For In2Ni6BiSb (Pmm2), runs with PET-OMat-S in UPET search for the biaxial strain in the (100) plane that brings the strain normal to the plane to 0.98 %, within 0.10 %. Runs are possible only at -1, -0.5, +0.5 and +1 %.

The search begins at +1 %, with a result of -0.98 %. So far the result is too low. Because a crystal that is stretched in a plane usually gets thinner across it, the search turns to +0.5 %. The run there gives -0.49 %. Drawing a straight line through the last two points puts the target near -1.00 %, so -1 % comes next and gives 0.95 %. This falls within the tolerance, so the search for 0.98 % ends with three runs.

All runs described above are listed below in the order in which they were made.

| strain (%) | normal strain (%) |
|---|---|
| 1 | -0.98 |
| 0.5 | -0.49 |
| -1 | 0.95 |